The search covers 11 crystals of space group P6/mmm. Sought: a Young's modulus of 86.48 GPa within 20.00 GPa, calculated with PBEsol in VASP, one candidate per run. Earlier calculations give the following mean nearest-neighbour distance for the candidates.

| candidate | mean nearest-neighbour distance (Å) |
|---|---|
| SrHfCu10 | 2.52 |
| YH2Cl | 2.30 |
| YHg2 | 2.96 |
| YZr3B8 | 2.06 |
| LaPd5 | 2.73 |
| FeB2 | 1.90 |
| LaGa2 | 2.74 |
| WS3 | 2.32 |
| ScB2 | 2.04 |
| LuB2 | 2.11 |
| HfNb3B8 | 2.01 |

Guide for the search: in crystals of space group P6/mmm, earlier results pair a larger mean nearest-neighbour distance mostly with a lower Young's modulus.

Run 1: ScB2. Result 454.30 GPa.

The result is too high. The next candidate is LaPd5, with a larger mean nearest-neighbour distance of 2.73 Å. It gives 144.72 GPa.

A linear estimate through the last two points gives a mean nearest-neighbour distance of about 2.86 Å. Candidate YHg2 (2.96 Å) is nearest and gives 92.01 GPa.

This crystal meets the target within tolerance, found after three runs. End of search.